Aim of this series: the biaxial strain in its plane giving Ga2Te2ICl (single layer) a band gap of 1.586 eV within 0.008 eV, found from runs with PW91 in GPAW 26.7.0. The calculations started from structures already relaxed with PBEsol. We could run the calculations at 0, +0.75, +1.5 and +3 %, and at no other settings.

The series began at 0 %, with a result of 1.744 eV. The first run had used a setting at one end of the range, and its result was too high. Only settings on one side were left, so +0.75 % came next. It gave 1.730 eV. The last step went the right way but not far enough, so the next run was at +3 %, further on. It gave 1.590 eV. That met the target within the tolerance. The search was closed after three runs.